**Tuning the Poisson's ratio of Ga2TeSeS (Cc) by share of Ga replaced by Al**

The aim is to find the share of Ga replaced by Al at which Ga2TeSeS (Cc) has a Poisson's ratio of 0.2266, to within 0.0005. Calculations were carried out with SevenNet-0 in SevenNet 0.13.0. Calculations are available only at 25, 50, 75 and 100 %.

At 75 %, the initial calculation yields 0.2241. Being below the target, the first value does not by itself indicate how to proceed, so 25 % is tried next and gives 0.2334.

The last two runs, joined by a straight line, point to approximately 62 %. At 50 %, the closest available setting, the value is 0.2267. The result is within the tolerance, so no further runs are needed. The search required three runs in total.